For MnFe3 (P4/mmm), at which biaxial strain in the (110) plane does the Fermi velocity come to 2.674 ×10⁵ m/s within 0.004 ×10⁵ m/s? This is settled by PBE calculations in VASP. Worth bearing in mind that runs are limited to -2, -1, 0, +1 and +2 %.

Starting at 0 %, the result is 2.617 ×10⁵ m/s.

As the value is too low and a single run gives no direction, the next run is at -2 %. It comes out at 2.674 ×10⁵ m/s. That is within the tolerance of the target, so the search stops here after two runs.